I searched for the share of Si replaced by Ge at which the mean nearest-neighbour distance of Si3SnO8 (P2/m) is 1.83 Å, give or take 0.01 Å, using PBE in the unnamed plane-wave code. Only 0, 33.3, 66.7 and 100 % are available as settings for these runs.

At 33.3 %, the first result was 1.85 Å. Since the value was too high and a single run gives no direction, I tried 100 % next and got 1.94 Å.

Wrong direction. Going to the other side, at 0 %, gave 1.83 Å. This lands close enough to the target of 1.83 Å, and the search ended after three runs.